Which of the crystals that contain molybdenum has the wanted volume per atom

We look for a crystal among 11 crystals that contain molybdenum with a volume per atom of 9.90 Å³, to within 0.20 Å³. Each candidate is calculated separately, using MACE-MPA-0 in MACE. For every candidate, the mean atomic mass is known beforehand and given below.

```json
[
  {"candidate": "HfMo2SnO8 (P-4m2)", "mean atomic mass (u)": 51},
  {"candidate": "Mn3MoGe4 (R3)", "mean atomic mass (u)": 69},
  {"candidate": "Ti3MoCN3 (Amm2)", "mean atomic mass (u)": 37},
  {"candidate": "AlMo3 (Pm-3n)", "mean atomic mass (u)": 79},
  {"candidate": "NbIr2Mo5 (P-4m2)", "mean atomic mass (u)": 120},
  {"candidate": "ZrTiMoSi6 (P2)", "mean atomic mass (u)": 45},
  {"candidate": "Sr2MoO4 (I4/mmm)", "mean atomic mass (u)": 48},
  {"candidate": "WMo2N3 (Cmc2_1)", "mean atomic mass (u)": 70},
  {"candidate": "RuMoTe2Se2 (P2/m)", "mean atomic mass (u)": 102},
  {"candidate": "MoSiN2 (R-3m)", "mean atomic mass (u)": 38},
  {"candidate": "Ti2MoN3 (Immm)", "mean atomic mass (u)": 39}
]
```

Earlier results for crystals that contain molybdenum show that those with a higher mean atomic mass mostly have a larger volume per atom. This guides which candidate to try next.

The search begins with RuMoTe2Se2, whose volume per atom is 21.72 Å³.

That is too high, so the next candidate has a lower mean atomic mass: Ti3MoCN3, with 37 u. It gives 9.76 Å³.

Since this matches 9.90 Å³ within the tolerance, the search ends with this crystal.